The question is this. Which of 11 crystals of space group P-62m that contain tin has a mean nearest-neighbour distance of 2.77 Å, within 0.03 Å? The mean nearest-neighbour distance is calculated for one candidate at a time, with r2SCAN in VASP. The mean atomic mass requires no new calculation. The table shows it for every candidate.

\begin{tabular}{lr}
\hline
candidate & mean atomic mass (u) \\
\hline
Mg2SnF6 & 31 \\
HfRhSn & 133 \\
La2Zn6Sn3 & 93 \\
Zn2SnF6 & 40 \\
LuPtSn & 163 \\
Ti3Co3Si2Sn & 55 \\
HfCuSn & 120 \\
Zr6NiSn2 & 94 \\
V10Si3Sn3 & 59 \\
Hg2SnF6 & 70 \\
ZrNiSn & 90 \\
\hline
\end{tabular}

Among crystals of space group P-62m that contain tin, a higher mean atomic mass mostly goes with a larger mean nearest-neighbour distance. We use this to guide the search.

The starting candidate is V10Si3Sn3. The value obtained is 2.47 Å.

The result lies below the target. We therefore turn to a crystal with a higher mean atomic mass: Zr6NiSn2, at 94 u. Its value is 2.84 Å.

A straight line through the last two results puts the target at a mean atomic mass of about 87 u. Of the remaining candidates, ZrNiSn comes nearest, at 90 u. It gives 2.63 Å.

Too low. We move to a higher mean atomic mass and select La2Zn6Sn3, with 93 u. There the value is 2.76 Å.

With this result the target is met. The search ends here.